Sought is the strain along [001] under uniaxial stress at which GaCuS2 (P4/mmm) has a density of 5.36 g/cm³, within 0.01 g/cm³. Calculations with PBEsol in VASP are used. Results can be obtained at 0, +1, +2 and +3 % and at no intermediate or additional settings.

The first run, at +1 %, gives 5.33 g/cm³.

It is known that stretching a crystal usually lowers its density. With the current value too low, 0 % was therefore chosen next, and 5.36 g/cm³ was obtained.

This is within the tolerance, and the search ends.